Which of 8 crystals that contain fluorine reaches a band gap of 7.281 eV, within 0.200 eV, is settled by calculation. With RPBE in Elk, the candidates are treated one at a time. Before these calculations were made, the structures were relaxed with PBEsol, a different method.

Before any calculation, we have the mean atomic mass of each candidate, as listed below.

```
candidate                  mean atomic mass (u)
YF3 (P-3m1)                               36.48
ScF3 (P-3m1)                              25.49
LuF3 (P-3m1)                              57.99
CsBrF6 (R-3)                              40.85
InF3 (P-3m1)                              42.95
MgF2 (rutile)                             20.77
Cs2BrF (Heusler)                          91.18
CsCdF3 (cubic perovskite)                 60.46
```

For crystals that contain fluorine, previous results indicate that the mean atomic mass and the band gap tend to move in opposite directions, those with a higher mean atomic mass mostly having a smaller band gap. We use this to pick candidates.

We begin with CsCdF3 and obtain 3.589 eV.

Too low. Following the rule of thumb, we choose MgF2, whose mean atomic mass of 20.77 u is lower, and find 7.414 eV.

This crystal is therefore the one we were looking for.